This search asks which of 13 crystals that contain boron reaches a maximum zone-centre phonon frequency without LO shift of 752.1 cm⁻¹, within 20.0 cm⁻¹. The maximum zone-centre phonon frequency without LO shift is computed for a single candidate at each step, with PET-OMAD-S in UPET. Here is the bulk modulus of each candidate, as found in earlier calculations.

| candidate | bulk modulus (GPa) |
|---|---|
| B6Bi (R-3m) | 152 |
| ScAl2B5As8 (Cm) | 80 |
| In4BP5 (Cm) | 74 |
| ScBN2 (Pna2_1) | 200 |
| InGeB (P6_3/mmc) | 64 |
| Ti3PbB (Pm-3m) | 123 |
| InB4P5 (Cm) | 133 |
| ReB2 (P6_3/mmc) | 323 |
| B2PN (Pmn2_1) | 220 |
| AlB3As4 (P-43m) | 108 |
| In3B3As2P4 (Cm) | 80 |
| Sc6AlB2Sb (P4/mmm) | 82 |
| SrTiB4C4 (P4/m) | 166 |

In earlier results for crystals that contain boron, bulk modulus and maximum zone-centre phonon frequency without LO shift mostly rise together: a higher bulk modulus tends to mean a higher maximum zone-centre phonon frequency without LO shift.

We start with InGeB, whose maximum zone-centre phonon frequency without LO shift comes out as 691.8 cm⁻¹.

That is too low, so the next candidate should have a higher bulk modulus: Sc6AlB2Sb, with 82 GPa. It gives 542.8 cm⁻¹.

The rule of thumb does not hold for Sc6AlB2Sb, whose result moved away from the target. Other factors besides the bulk modulus matter, so we carry on. With the result below the target, the next choice is B6Bi, which has a higher bulk modulus of 152 GPa. Its result is 966.9 cm⁻¹.

Linear estimate from the last two results: a bulk modulus of about 117 GPa. The nearest remaining candidate is Ti3PbB, with 123 GPa, and it gives 665.4 cm⁻¹.

Drawing a straight line through the two latest results suggests a bulk modulus of about 131 GPa. The closest remaining candidate is InB4P5 (133 GPa), which gives 748.7 cm⁻¹.

That lies close enough to 752.1 cm⁻¹, so this is the crystal the search was meant to find.